Which of the 12 films that contain zinc has an ionisation energy of 4.910 eV, within 0.100 eV, is found by calculating candidates in turn with PBE in CP2K 2026.2. The crystal structures had been relaxed with PBEsol beforehand. Earlier calculations give the band gap for each candidate, as listed below.

\begin{tabular}{lrrr}
\hline
candidate & crystal structure & film & band gap (eV) \\
\hline
ZnP2(001) & P4\_32\_12 & 18.4 Å & 1.424 \\
Mg5Zn2O7(110) & – & 10 Å, Zn at the surface & 1.230 \\
ZnGeAs2(11-20) & R3m & 8.0 Å & 0.241 \\
Mg3Zn2HgO6(100) & C2 & 9.8 Å & 1.321 \\
ZnCl2(100) & Pna2\_1 & 12.8 Å & 3.212 \\
MgZnCdO3(010) & Cm & 10.0 Å & 1.285 \\
Zn2GeO4(110) & I-42d & 7.6 Å & 2.261 \\
Zn2Te3O8(001) & C2/c & 11.5 Å & 3.258 \\
ZnCdSeS(11-20) & P3m1 & 8.1 Å & 2.015 \\
BaZn2AsP(101) & – & 8 Å, P at the surface & 0.712 \\
ZnWO4(001) & P2/c & 7.4 Å & 2.135 \\
Zn5Te4Se(100) & I-4 & 14.2 Å & 1.239 \\
\hline
\end{tabular}

In earlier results for films that contain zinc, the band gap and the ionisation energy mostly rise together: a larger band gap, a higher ionisation energy. This trend guides the search among the candidates.

The search begins with ZnCdSeS(11-20), which gives 5.960 eV. Too high, so a smaller band gap is chosen: Mg5Zn2O7(110), at 1.230 eV. Result: 5.815 eV. Too high. Next is a crystal with a smaller band gap, namely ZnGeAs2(11-20) (0.241 eV), which gives 4.862 eV. This crystal meets the target 4.910 eV within the tolerance, so it is the one sought. The search ends after three runs.